I searched 11 crystals that contain magnesium for an effective electron mass of 0.20 mₑ, allowing 0.04 mₑ either way, calculating one candidate at a time with SCAN in VASP. Before these calculations, the crystal structures were relaxed with r2SCAN.

Here are the candidates with their band gap, as found in earlier calculations:

```
candidate	structure	band gap (eV)
Mg4TeS3	Pm	2.613
Mg2ZrHfO6	Fm-3m	1.371
LaYMgO4	Aem2	4.312
MgZnCd2O4	Pm	0.877
CaMgMo2N6	Cm	0.464
MgCdSn2P4	I-4	1.188
Mg5TeSeS3	Imm2	2.327
MgZn2CdSi2O8	C2	3.107
Mg7Te5SeS	Cm	2.651
LaLuMgO4	Aem2	4.419
LaMgScO4	Aem2	3.959
```

Earlier results show that, among crystals that contain magnesium, a larger band gap mostly goes with a larger effective electron mass. This guided which candidate I tried next. I calculated LaMgScO4 first. The result was 1.12 mₑ. To bring the value down, I turned to a crystal with a smaller band gap. That was MgZnCd2O4, at 0.877 eV, which gave 0.18 mₑ. This crystal is the one I was looking for, so the search ends here.